### The mean nearest-neighbour distance of Y3Sc3InN7 (R3m) as a function of strain along [0001] under uniaxial stress, and where it meets the target

At what strain along [0001] under uniaxial stress does the mean nearest-neighbour distance of Y3Sc3InN7 (R3m) come to 2.3419 Å, within 0.0010 Å? Calculations with PET-OMat-S in UPET 0.3.1 will settle this. The calculations are limited to a fixed set of settings, namely -1.5, 0, +1.5 and +3 %, and no values in between are available.

We begin at +3 % and obtain 2.3563 Å.

The value so far is too high. Since stretching a crystal usually moves its atoms apart, the next setting should lie on the side this indicates, and so we take 0 %, which gives 2.3414 Å.

This result is within the tolerance, so the search is finished.

Between the runs, by interpolation, precisely 2.3419 Å corresponds to about +0.10 %.